## Adjusting the density of GaN (rock salt) by varying the share of N replaced by P

The question is at which share of N replaced by P the density of GaN (rock salt) reaches 7.155 g/cm³, within 0.100 g/cm³. Calculations with MACE-MPA-0 in MACE provide the answer. Calculations are available only at 0, 25, 50, 75 and 100 %, so the search is confined to these settings.

At 25 %, the initial run yields 6.199 g/cm³. To learn how the value responds, a second run at 75 % follows the first, too low, result. It gives 5.326 g/cm³.

The previous step went the wrong way, so the setting was moved in the opposite direction, to 0 %, where the value is 7.171 g/cm³. That result falls within the tolerance, which brought the search to an end.